At which share of Si replaced by Sn does the lattice parameter a of MgSiN2 (P3m1) come to 3.45 Å, within 0.02 Å? Calculations with PBE in the unnamed code answer this. You may choose from 0, 25, 50, 75 and 100 %, and no other settings are possible.

Starting at 50 %, the result is 3.28 Å. At this point the result is too low, but one run cannot show the direction. A second run at 75 % yields 3.37 Å. From a linear estimate based on the last two runs, the target lies near 97 %. The closest setting we can use is 100 %, giving 3.45 Å. With this, the result is within the tolerance and we stop after three runs.